## The mean nearest-neighbour distance of LaRu2Ge2 (I4/mmm) as a function of biaxial strain in the (110) plane, and where it hits the target

The aim is to find the biaxial strain in the (110) plane at which LaRu2Ge2 (I4/mmm) has a mean nearest-neighbour distance of 2.6494 Å, to within 0.0010 Å. The runs use PBE in CP2K. Only the settings -2, -1, 0, +1 and +2 % are available, so the search is limited to these values.

First setting: -2 %. Result: 2.6218 Å.

The value so far is too low. Since stretching a crystal usually moves its atoms apart, we move to -1 %, which gives 2.6331 Å.

The linear estimate from the last two runs puts the target near +0.4 %. We run at 0 %, the closest setting available, and get 2.6421 Å.

A straight line through the last two runs reaches the target at about +0.8 %. The nearest available setting is +1 %, which gives 2.6471 Å.

The last step went the right way but not far enough, so we go further, to +2 %. It gives 2.6499 Å.

This is within the tolerance, so the search ends here.

All runs so far are collected in the following table, in chronological order.

```
strain (%),mean nearest-neighbour distance (Å)
-2,2.6218
-1,2.6331
0,2.6421
1,2.6471
2,2.6499
```